Using TASK in GPAW 26.7.0, we looked for the pressure at which the band gap of InAlN2 (P-4m2) equals 2.15 eV to within 0.01 eV. The crystal structures used here had been relaxed beforehand with PBEsol. The calculations can only be carried out at 0, 1.5, 3 and 6 GPa, so the answer has to come from among these settings.

The first run, at 0 GPa, gives 2.11 eV. The first run used the setting at the very end of the range, and its result came out too low. That leaves only the settings on one side of it, so the next run used 1.5 GPa, which gave 2.15 eV. With that, the result sits within the tolerance of the target, and the search closes after two runs.